Crystals that contain tantalum: selection by formation energy

Calculations with HSE06 in the unnamed code, made for one candidate at a time, are used to identify which of 15 crystals that contain tantalum has a formation energy of -1.5756 eV/atom, within 0.0800 eV/atom. The following table lists the volume per atom of each candidate, known from earlier calculations.

| candidate | structure | volume per atom (Å³) |
|---|---|---|
| Ta6AlNi | Pm-3 | 16.80 |
| Ta3Co2Cu | P4/mmm | 14.18 |
| HfTaMo4 | Cmmm | 16.63 |
| TaNb4C2N3 | P-6m2 | 10.92 |
| Ta2NbVN4 | Pmm2 | 10.14 |
| TaNbAl10Pt4 | Cmmm | 15.24 |
| Ti2TaPd3Ge3 | Amm2 | 15.50 |
| ScHfTaO6 | P4_2nm | 12.06 |
| Ta2Al3Co | R-3m | 14.48 |
| Mg2TaO3 | Immm | 9.87 |
| Ta5V3N8 | Amm2 | 9.76 |
| Sc2TaN3O | Immm | 12.54 |
| Y2TaN3O | Immm | 13.47 |
| TaNbAl6 | P4/mmm | 15.70 |
| Ta3Pd | Pm-3n | 17.21 |

Previous results show a trend within crystals that contain tantalum: a larger volume per atom mostly goes with a higher formation energy. The search uses this to choose.

For the first candidate, Ta6AlNi, the formation energy comes out as -0.0645 eV/atom. Because the last result is too high, Sc2TaN3O is chosen next for its smaller volume per atom, 12.54 Å³. It yields -1.5844 eV/atom. In total two runs were needed to find the crystal that was looked for.